At which biaxial strain in the (001) plane does the density of Ca2VN3 (C2/c) reach 3.42 g/cm³, within 0.01 g/cm³? I answer this question with PET-OMAD-S calculations in UPET 0.3.1. I can only run the calculation at the following settings: 0, +0.75, +1.5 and +2.25 %.

My first run is at 0 %. The result is 3.50 g/cm³. My result is too high at this point. Since stretching a crystal usually lowers its density, the next setting should be +1.5 %. It gives 3.43 g/cm³. That meets the tolerance, and the search is complete.